The volume per atom of CdS (zinc blende) is to be brought to 25.049 Å³, within 0.400 Å³, by a suitable choice of share of S replaced by Te. The calculations use PET-OMAD-S+D3(BJ) in UPET 0.3.1. Runs are possible at 0, 25, 50, 75 and 100 %, and not at any setting in between.

At 25 %, the first run yields 26.064 Å³.

The value is too high, but one run alone does not show the direction. A run at 0 % follows and gives 24.032 Å³. Between 0 % and 25 %, two neighbouring settings, the result passes the target of 25.049 Å³, yet neither run lands within the tolerance. The best available setting is 25 %, which gives 26.064 Å³. Joining the two results with a straight line suggests about 13 %.